### Which of the crystals that contain molybdenum has the wanted maximum zone-centre phonon frequency without LO shift

This entry searches 10 crystals that contain molybdenum for a maximum zone-centre phonon frequency without LO shift of 191.65 cm⁻¹, within 20.00 cm⁻¹. Each candidate is calculated in turn with SevenNet-0 in SevenNet 0.13.0. Known values of mean atomic mass for the candidates:

```
candidate   structure  mean atomic mass (u)
NbMo3          P4/mmm                  95.2
TiMoGe            R3m                  72.1
ZrMoN2         P4/nmm                  53.8
TaCo3Ru3Mo      P-4m2                  94.6
ZrNbMo2N4      P4/mmm                  54.0
NbCo4Mo         F-43m                  70.8
CoNiMoSi6        P3m1                  42.5
TiMoC           I-4m2                  51.9
Ba2ZnMoO6       Fm-3m                  53.2
CuPt2Mo2         I4mm                 129.1
```

Within crystals that contain molybdenum, the maximum zone-centre phonon frequency without LO shift is mostly lower where the mean atomic mass is higher. Earlier results show this trend. It guides which candidate comes next.

The first run is for CoNiMoSi6. Its maximum zone-centre phonon frequency without LO shift is 455.77 cm⁻¹. This is too high. A crystal with a higher mean atomic mass is next: TiMoGe, with 72.1 u. It gives 295.78 cm⁻¹. The last two points, joined by a straight line, reach the target near a mean atomic mass of 91.4 u. TaCo3Ru3Mo is the nearest candidate left (94.6 u). It gives 190.61 cm⁻¹. This crystal is the one sought. The search ends.